## Screening crystals with the spinel structure by mean nearest-neighbour distance

The aim is to find, among 10 crystals with the spinel structure, a crystal whose mean nearest-neighbour distance is 1.899 Å within 0.020 Å. We use PBEsol in VASP and calculate one candidate at a time.

For guidance, the table below gives the known mean atomic mass of each candidate.

```
candidate  mean atomic mass (u)
Fe2HgS4                   62.93
In2CuS4                   60.20
NaMo2O4                   39.84
Co2CuS4                   44.24
TiFe2O4                   31.94
TiNi2O4                   32.75
MnCr2S4                   41.02
GeNi2O4                   36.29
In2CuO4                   51.03
FeNi2Te4                  97.66
```

Earlier work on crystals with the spinel structure shows that their mean nearest-neighbour distances mostly grow with their mean atomic masses, so the mean atomic mass of a candidate is a fair guide to its mean nearest-neighbour distance.

Our first choice is Co2CuS4, with a result of 2.221 Å. This is too high, so we go to a crystal with a lower mean atomic mass: TiFe2O4, whose mean atomic mass is 31.94 u. It gives 1.911 Å. The search ends here, since this crystal is the one sought.